# A target electron affinity among films with (11-20) faces

We look among 11 films with (11-20) faces for one whose electron affinity is 4.175 eV, to within 0.060 eV. Each candidate is calculated separately with PBEsol in the unnamed plane-wave code.

Here is the band gap of each candidate, known from earlier calculations:

| candidate | crystal structure | film | band gap (eV) |
|---|---|---|---|
| KBiS2(11-20) | R-3m | 12.3 Å | 1.78 |
| GeSn(11-20) | P3m1 | 4.3 Å, H-capped | 1.45 |
| Mg4Se3S(11-20) | P-6m2 | 6.7 Å | 2.34 |
| Li2BrCl(11-20) | P3m1 | 8.0 Å | 5.30 |
| ScAlGaN3(11-20) | P3m1 | 4.8 Å | 1.40 |
| Zn2BeSe2S(11-20) | P3m1 | 5.7 Å | 1.98 |
| AlInCO(11-20) | P3m1 | 3.5 Å | 1.13 |
| AlGaSbP(11-20) | R3m | 4.2 Å | 1.63 |
| ScInS2(11-20) | P6_3/mmc | 9.2 Å | 0.90 |
| AlInSbAs(11-20) | P3m1 | 13.0 Å | 0.78 |
| Al2B3AsN6(11-20) | – | 8 Å, As at the surface | 2.55 |

Earlier results for films with (11-20) faces show that those with a larger band gap mostly have a smaller electron affinity. That guides the choice here. KBiS2(11-20) first. Its electron affinity is 2.712 eV. Too low. So next a crystal with a smaller band gap: AlInSbAs(11-20), whose band gap is 0.78 eV. It gives 4.141 eV. So this is the crystal we were looking for.